Finding the uniaxial strain along x that gives ZrS2 (CdI2 type) a chosen pressure

This part searches for a value of the uniaxial strain along x that brings the pressure of ZrS2 (CdI2 type) to -1.05 GPa. Results within 0.10 GPa count as a match. The method is PBE+D3(BJ), and the program is the unnamed code. The set of possible settings is -3, -2.5, -2, -1.5, -0.5, +1, +1.5, +2 and +2.5 %, and no others can be run.

I started at +2.5 %. This gives -1.35 GPa. So far the result is too low. Since stretching a crystal lowers the pressure in it, the next setting should be +1.5 %. The run with +1.5 % gives -0.83 GPa.

A linear estimate from the last two runs puts the target near +1.92 %. The closest setting I can use is +2 %. The result there is -1.09 GPa. This result is within the tolerance of the target. The search ends here.

The next table summarizes the runs. Each row is one run, in the order it was made.

| strain (%) | pressure (GPa) |
|---|---|
| 2.5 | -1.35 |
| 1.5 | -0.83 |
| 2 | -1.09 |